Which of 12 films with (11-20) faces has a surface energy of 0.510 J/m², within 0.100 J/m²? Candidates are calculated one at a time with LDA using VASP.

Previously calculated values of the mean nearest-neighbour distance are shown below. Each row is one candidate.

```
candidate          crystal structure   film  mean nearest-neighbour distance (Å)
MgAg(11-20)                     R-3m  6.0 Å                                2.728
NbN(11-20)                   WC type  7.3 Å                                2.120
HfTiC2(11-20)                   R-3m  6.3 Å                                2.039
PtBi(11-20)                NiAs type  4.3 Å                                2.690
MgZn2O3(11-20)                  P3m1  9.6 Å                                1.904
CoAg(11-20)                  WC type  5.3 Å                                2.369
HfTaC2(11-20)                   R-3m  6.3 Å                                2.098
In2CuIrSn2(11-20)               R-3m  4.5 Å                                2.653
NbAlN2(11-20)                   R-3m  4.3 Å                                2.028
CdHgAsI(11-20)                   R3m  8.9 Å                                2.605
VTl2CS(11-20)                  P-6m2  6.8 Å                                2.341
In2SbP(11-20)                   P3m1  4.3 Å                                2.539
```

For films with (11-20) faces, earlier data link mean nearest-neighbour distance and surface energy in opposite directions. A larger mean nearest-neighbour distance mostly comes with a lower surface energy. The search follows this link. The first candidate is CdHgAsI(11-20). Its surface energy comes out as 0.216 J/m². The result is below the target. The next candidate should have a smaller mean nearest-neighbour distance. That is In2SbP(11-20), at 2.539 Å, which gives 0.451 J/m². The search is complete after two runs. This crystal meets the target.